At which pressure does the lattice parameter b of AuBiCl4 (Cmmm) reach 9.585 Å, within 0.070 Å? Calculations with r2SCAN+D3(BJ) in the unnamed plane-wave code answer this. The calculations can be done at 0, 1.5, 3 and 6 GPa only.

The first run, at 0 GPa, gives 9.765 Å.

A value that is too high calls for a change of setting. Since pressure usually shortens the lattice parameters, the change went toward 1.5 GPa. This gave 9.428 Å. The search ends without a match. The settings 0 GPa and 1.5 GPa are neighbours, and the target of 9.585 Å lies between their results. Neither result is within the tolerance. The closest is 1.5 GPa, with 9.428 Å. A straight line between the two results reaches the target at about 0.8 GPa.